## Finding the share of Zn replaced by Mg that gives ZnSiN2 (Pna2_1) a set formation energy

At which share of Zn replaced by Mg does the formation energy of ZnSiN2 (Pna2_1) come to -1.15 eV/atom, within 0.02 eV/atom? We find out with PBE in VASP 6.6.1. The runs exist for 0, 25, 50, 75 and 100 %, and for no other settings.

The first run, at 75 %, gives -1.09 eV/atom. This is above the target. We do not yet know the direction, so a second run at 100 % follows. It yields -1.19 eV/atom. Two neighbouring settings, 75 % and 100 %, enclose the target of -1.15 eV/atom. Still, both results miss the tolerance, and no setting lies between them. We take 100 % as the closest, at -1.19 eV/atom. The straight-line estimate for the target is about 90 %.